# Finding a crystal with the right maximum zone-centre phonon frequency without LO shift among crystals of space group R-3m that contain phosphorus

The question here is which of 15 crystals of space group R-3m that contain phosphorus has a maximum zone-centre phonon frequency without LO shift of 298.9 cm⁻¹, within 10.0 cm⁻¹. We calculate the maximum zone-centre phonon frequency without LO shift one candidate at a time with PET-OMat-S in UPET.

Here is the volume per atom for each candidate, known from earlier calculations:

```
candidate  volume per atom (Å³)
Sn2PN                    17.935
Sr2PCl                   30.595
Ti2PN                    12.448
Al2SbP                   19.834
GdYP2                    23.227
V2PN                     11.239
Al2AsP                   17.454
In2AsP                   22.467
LaTaP2Cl2                23.190
Fe2Ni2AsP                12.522
Cs4PBr                   54.439
SnP3                     21.449
LuTaP2Cl2                21.423
Ag2PSe                   19.316
CuPTe2                   21.965
```

Among crystals of space group R-3m that contain phosphorus, earlier results show that a larger volume per atom mostly comes with a lower maximum zone-centre phonon frequency without LO shift. This guides which candidate we try next. We begin with CuPTe2. The calculation gives 260.7 cm⁻¹. With the value below the target, Ag2PSe is tried next for its smaller volume per atom of 19.316 Å³. The result is 207.6 cm⁻¹. Ag2PSe doesn't follow the rule of thumb, since its result lies further from the target. So there is more to it than the volume per atom. With the value below the target, V2PN is tried next for its smaller volume per atom of 11.239 Å³. The result is 602.1 cm⁻¹. From the last two results, a straight line says we need a volume per atom of roughly 17.447 Å³. Among the remaining crystals, Al2AsP is nearest with 17.454 Å³. Its result is 299.3 cm⁻¹. So this crystal is the one we wanted, and we are done.